**Selecting one of the crystals of space group Immm by its density**

Our task is to find, among 10 crystals of space group Immm, a crystal whose density equals 5.1 g/cm³ within 0.2 g/cm³. Calculations with PET-MAD-S 1.6+D3(BJ) in UPET 0.3.1 are carried out for one candidate at a time.

We have at our disposal the mean atomic mass of each candidate, listed in the table below.

```
candidate,mean atomic mass (u)
Na4AgBr2F3,41.66
Ca3MgF8,24.71
Zr2HfTiO8,44.73
Sc2BiN3,56.82
YSc2N3,36.81
CaMg3F8,22.08
Lu2YN3,80.14
MgZn3Cl8,42.00
HfSi2SnO8,40.11
Sc2GaN3,33.61
```

The choice is guided by a tendency seen in earlier results for crystals of space group Immm: a higher mean atomic mass mostly goes with a higher density. The first candidate is Sc2BiN3. Its density comes out as 7.3 g/cm³. Since the value is too high, the next candidate should have a lower mean atomic mass. We choose HfSi2SnO8 (40.11 u), which gives 6.7 g/cm³. The value lies above the target, which points to a crystal with a lower mean atomic mass. For Ca3MgF8, with 24.71 u, the result is 2.8 g/cm³. Joining the last two results by a straight line, we expect the target at a mean atomic mass of roughly 33.79 u. Among the candidates left, Sc2GaN3 (33.61 u) is nearest, and its result is 5.3 g/cm³. The result matches the target of 5.1 g/cm³ within the tolerance, so this is the crystal we were looking for.